For Fe2Co3Ni (Cm), the biaxial strain in the (100) plane is adjusted until the density comes to 8.38 g/cm³, within 0.01 g/cm³. The density is calculated with PBE in VASP 6.6.1. Runs are available only at 0, +0.75, +1.5 and +2.25 %.

Run one is at 0 % and gives 8.52 g/cm³. The last result was too high. The next setting was chosen on the side indicated by a known effect. That effect is that stretching a crystal usually lowers its density. With +1.5 %, the value is 8.38 g/cm³. This is within the tolerance of the target, so the search stops.